We want the share of Mo replaced by Au at which Mo (bcc) has a density of 13.276 g/cm³, to within 0.400 g/cm³. To find it we run PBE in VASP at several settings. Calculations can be done at 0, 33.3, 50, 83.3 and 100 %, and at no other setting.

We start at 50 % and get 14.406 g/cm³. Above target. To learn which way the value moves, we run at 0 % as well and obtain 10.078 g/cm³. Drawing a straight line through the last two points puts the target near 37 %. So we go to 33.3 %, which gives 13.023 g/cm³. That meets the target of 13.276 g/cm³ within the tolerance, so no further runs are needed.